# Screening films with (010) faces for a target electron affinity

The search covers 9 films with (010) faces, looking for one with an electron affinity of 3.66 eV, within 0.07 eV. Each candidate is calculated separately with rSCAN in VASP 6.6.1. The structures themselves come from an earlier relaxation with PBE.

Earlier calculations supply one number per candidate, the band gap:

```
candidate      crystal structure                     film  band gap (eV)
ZrHfSeO3(010)                  –  10 Å, Se at the surface          2.201
TiSiO4(010)                 Cmmm                   12.7 Å          1.423
Si3Ge(010)                  Imm2         19.3 Å, H-capped          0.647
Y2O3(010)                   Pbcn                    8.7 Å          3.136
Pb5SeS4(010)                C2/m                    4.3 Å          2.003
AlGa2P2N(010)                 Cm                    7.3 Å          2.043
Sb2Te2Se(010)                 Pm                   14.7 Å          0.483
Si2GeN4(010)              P2_1/m                    7.5 Å          1.201
GeSnTeS(010)                  Cm                    8.4 Å          0.995
```

The search is guided by earlier results for films with (010) faces, in which a larger band gap usually came with a smaller electron affinity.

The search starts with TiSiO4(010), whose electron affinity turns out to be 6.68 eV. That is too high, so the next candidate should have a larger band gap: Y2O3(010), at 3.136 eV. It gives 2.48 eV. The value is below the target, so the next choice is Pb5SeS4(010), with a smaller band gap of 2.003 eV, and it gives 3.07 eV. After three runs, the search stops here. The pattern in the data, together with the rule behind the search, places the wanted band gap somewhere between 1.423 eV and 2.003 eV. None of the remaining candidates lies in that interval, and the best result so far is 3.07 eV, for Pb5SeS4(010).